This section looks for the biaxial strain in the (001) plane that brings the minimum direct gap of CdTe (zinc blende) to 0.66 eV within 0.01 eV. Each run is a PW91 calculation in FLEUR MaX-R8.1. Structure relaxation was done beforehand, using PBEsol. Runs can only be done at the following settings: 0, +0.5, +1 and +1.5 %.

We start at +1 % and get 0.63 eV. Since the value is too low and one run gives no direction, we try 0 % next, which gives 0.70 eV. A linear estimate from the last two runs points to about +0.57 %. We take +0.5 %, the closest available setting, and get 0.66 eV. That falls within the tolerance, so the search is finished.